## Finding the volume per atom at which ZnS (zinc blende) reaches a target pressure

The goal is a pressure of 1.0 GPa for ZnS (zinc blende), within 0.5 GPa, by adjusting the volume per atom. The runs below were done with B3LYP in the unnamed code. Of all the settings one might want, only 18.543, 19.727, 20.516 and 20.91 Å³ can actually be computed.

The first calculation is at 18.543 Å³ and yields 9.8 GPa. Here it helps to recall that a smaller volume means a higher pressure. The value is currently too high, so the next run uses 19.727 Å³ and gives 3.9 GPa. Drawing a straight line through the last two points puts the target near 20.31 Å³. I used 20.516 Å³, the closest available setting, and got 0.8 GPa. This is within tolerance. The answer is 20.516 Å³, with 0.8 GPa against the target of 1.0 GPa, found in three runs.